## Search over biaxial strain in the (100) plane for a target mean nearest-neighbour distance in Cu4Ag3Pt (Pmm2)

The target is a mean nearest-neighbour distance of 2.604 Å for Cu4Ag3Pt (Pmm2), with a tolerance of 0.001 Å. We vary the biaxial strain in the (100) plane and compute each setting with PBEsol in VASP. Runs are possible only at 0, +0.5, +1 and +1.5 %, and the search therefore stays within this set.

We begin with a run at 0 %. It gives 2.616 Å. With the first setting at the edge of the range and its value too high, the search has only one direction to go. It proceeds to +1 %, which gives 2.608 Å. From a linear estimate through the last two points, the target lies at about +1.50 %. At the nearest setting, +1.5 %, we find 2.604 Å. With this result inside the tolerance around the target of 2.604 Å, the search concludes after three runs.